We look for the strain along [001] under uniaxial stress that brings the volume per atom of NbW6 (Fmmm) to 16.36 Å³, allowing a deviation of 0.01 Å³. Each run uses PET-OMat-S in UPET. Only the settings -1, -0.5, 0, +0.5 and +1 % are available for the runs, so the answer has to be one of these.

We start at 0 %. The result is 16.42 Å³. It is known that stretching a crystal usually gives it more volume. Since the value so far is too high, this points the search toward −1 %, and that setting gives 16.36 Å³. This meets the target of 16.36 Å³ within the tolerance, and the search ends.